We searched for the thickness of a film with (111) faces that brought the mean nearest-neighbour distance of Nb (bcc) to 2.6780 Å, within 0.0050 Å, using ADP calculations in LAMMPS. Runs could be carried out only at 3.8, 6.6, 9.4 and 12.3 Å.

The first run, at 12.3 Å, gave 2.7077 Å. The first result, obtained at the end of the available range, was too high. Only one direction was left to search, and 6.6 Å was tried next. It gave 2.6656 Å. Since the target fell between the values at 6.6 Å and 12.3 Å, we chose 9.4 Å, which lies between them, and obtained 2.6776 Å. This was close enough to the target, and we stopped the search at that point.